Using VASP with PBEsol, candidates among 14 crystals of three elements are calculated one by one until one has a bulk modulus of 68.23 GPa, within 4.00 GPa.

From previous calculations, the mean nearest-neighbour distance of each candidate is listed below.

```
candidate,mean nearest-neighbour distance (Å)
Sc3BBi (Pm-3m),2.51
MgGaIn2 (I-4m2),3.11
AlCu2Ag (Heusler),2.60
SrNi2Ge2 (I4/mmm),2.53
Zn3CdO4 (R3m),1.99
LiCrS2 (C2/m),2.42
NiCu2Ag (P-3m1),2.51
HfSnS4 (Imma),2.54
Al8As5P3 (Pm),2.41
Cd3HgS4 (P-4m2),2.53
Ba2SO (P4/mmm),3.00
ZrNiGe (half-Heusler),2.52
Ca2LiTl (Heusler),3.30
GaIn2Sb3 (Imm2),2.71
```

For crystals of three elements, earlier results link a larger mean nearest-neighbour distance with a lower bulk modulus in most cases. Candidates are picked with this in mind.

For Zn3CdO4, taken first, the bulk modulus is 129.90 GPa.

To bring the value down, LiCrS2 is chosen (mean nearest-neighbour distance 2.42 Å, larger). Result: 66.97 GPa.

Match found. The search ends with this crystal.